The lattice parameter c of Sc3Si2N3O4 (I-4m2) as a function of pressure

The aim was to find the pressure at which the lattice parameter c of Sc3Si2N3O4 (I-4m2) came to 18.35 Å, within 0.01 Å. The runs used PBEsol in VASP. Only a fixed set of settings was available for the simulations: 0, 2.5, 5, 7.5 and 10 GPa.

At 10 GPa, the starting point, the result was 18.18 Å.
The value so far was too low. Since pressure usually shortens the lattice parameters, the next run used 5 GPa, which gave 18.29 Å.
A straight line through the last two runs reached the target at about 2.3 GPa. The nearest available setting was 2.5 GPa, which gave 18.35 Å.
This result fell within the tolerance, so no further runs were needed. In all, the search took three runs.